**Share of Br replaced by Cl as a control on the maximum zone-centre vibration frequency of AgBr (zinc blende)**

The task: find the share of Br replaced by Cl at which AgBr (zinc blende) has a maximum zone-centre vibration frequency of 201.31 cm⁻¹, within 2.00 cm⁻¹. We calculate with r2SCAN+D3(BJ) in the unnamed code. The answer has to come from a fixed set of settings, because runs are possible only at 0, 25, 75 and 100 %.

We start with 0 % and obtain 140.52 cm⁻¹.

Our first choice is the setting at one end of the range, and the result is too low. Only one side is left to search. We continue with 25 %, which gives 186.53 cm⁻¹.

The value approaches the target but does not reach it. At 100 %, further along, we get 207.18 cm⁻¹.

A straight line through the last two runs reaches the target at about 79 %. The nearest available setting is 75 %, which gives 202.18 cm⁻¹.

That value lies close enough to the target, 201.31 cm⁻¹, and we stop after four runs.